At which biaxial strain in the (001) plane does the density of SrSe (rock salt) come to 4.536 g/cm³, within 0.020 g/cm³? Calculations with WC in ABINIT 10.8.3 answer this. You may choose from -3, -1.5, 0, +1.5 and +3 %, and no other settings are possible.

At 0 %, the first run gives 4.652 g/cm³.

So far the result is too high, and it is known that stretching a crystal usually lowers its density. The search therefore continues with +1.5 % and obtains 4.534 g/cm³. The target of 4.536 g/cm³ is now met within the tolerance, and the search is complete.